## Share of Ge replaced by Sn as a control on the band gap of SiGe3O8 (C2/m)

We sought the share of Ge replaced by Sn at which the band gap of SiGe3O8 (C2/m) reached 2.9 eV to within 0.1 eV, using HSE03 calculations in the unnamed code. The structures had been relaxed beforehand with PBEsol. Runs were possible only at 0, 33.3, 66.7 and 100 %.

Starting at 66.7 %, we obtained 3.2 eV. The value was above the target, and the direction was not yet known, so we tried 0 % next. This gave 4.0 eV. A straight line through the last two runs reached the target at about 92 %. The nearest available setting was 100 %, which gave 2.9 eV. That result lay close enough to the target of 2.9 eV, so no further runs were made.